I searched for the share of S replaced by Se at which the density of BiSCl (Pnma) is 6.517 g/cm³, give or take 0.020 g/cm³, using PET-OMat-S+D3(BJ) in UPET. For the setting itself, the options are limited to 0, 25, 50, 75 and 100 %.

The first run, at 25 %, gave 6.149 g/cm³. The value was below the target, so I added a run at 50 % to see the direction. That gave 6.194 g/cm³. Still short of the target after a step the right way, I tried 100 %, which gave 6.517 g/cm³. Since that falls inside the tolerance, no further runs were needed. In total it took three runs.